For AlP (zinc blende), the biaxial strain in the (001) plane was sought at which the strain normal to the plane equalled -2.191 % to within 0.200 %. The runs used PBEsol in ABINIT 10.8.3. Runs were possible only at the following settings: -2, -1, +1 and +2 %.

A first calculation was made at +1 %. The result was -1.046 %. The run left the value too high. As a crystal that is stretched in a plane usually gets thinner across it, the setting was moved to +2 %, and the result was -2.123 %. This was within the tolerance of the target, and the search ended after two runs.